# Screening crystals of four elements for a crystal with a given effective hole mass

The task is to pick, from 9 crystals of four elements, a crystal with an effective hole mass of 0.284 mₑ within 0.020 mₑ. We calculate the effective hole mass with LDA in CP2K, one candidate at a time.

The table below lists the band gap of each candidate, taken from earlier calculations.

```
candidate	structure	band gap (eV)
GaCd2AgS4	I-42m	0.75
Zn2GePbP4	I-4	0.55
Zn2Sn2SeS3	P3m1	0.38
AlGa2SbAs2	Imm2	0.48
Zn2AlAgS4	I-42m	1.79
Al4SbAs2P	P3m1	0.58
Ga2In2AsP3	Amm2	0.51
Mg2GaAgSe4	I-42m	1.14
VGaSi2O8	I-4m2	1.30
```

For crystals of four elements, a larger band gap mostly goes with a larger effective hole mass, as earlier results show. We use this to choose among the candidates.

1. The first candidate is Zn2AlAgS4, and its effective hole mass comes out as 0.497 mₑ.
2. Being above the target, this points to a smaller band gap, so we try VGaSi2O8 at 1.30 eV. It yields 1.676 mₑ.
3. Against expectation, VGaSi2O8 moved away from the target, a reminder that the band gap is only a rough guide. Being above the target, this points to a smaller band gap, so we try AlGa2SbAs2 at 0.48 eV. It yields 0.095 mₑ.
4. A straight line through the last two results puts the target at a band gap of about 0.58 eV. Of the remaining candidates, Al4SbAs2P comes nearest with 0.58 eV, and it gives 0.276 mₑ.

The result agrees with 0.284 mₑ within the tolerance, so this is the crystal that was sought.